At what strain along [11-20] under uniaxial stress does the volume per atom of SnS2 (CdI2 type) come to 22.26 Å³ (within 0.02 Å³)? To find out, we ran PBE+D3(BJ) calculations in ABINIT 10.8.3. Only a fixed set of settings is available for runs, namely -3, -2, -1 and 0 %.

At 0 %, the first calculation gives 22.56 Å³. Running −2 % next gives 22.36 Å³. The choice of side comes from the fact that stretching a crystal usually gives it more volume, and the value before it was too high. The last two runs, joined by a straight line, point to about −3.0 %. So we take −3 %, the closest available setting, which gives 22.25 Å³. With that, the result is inside the tolerance and no further runs are needed.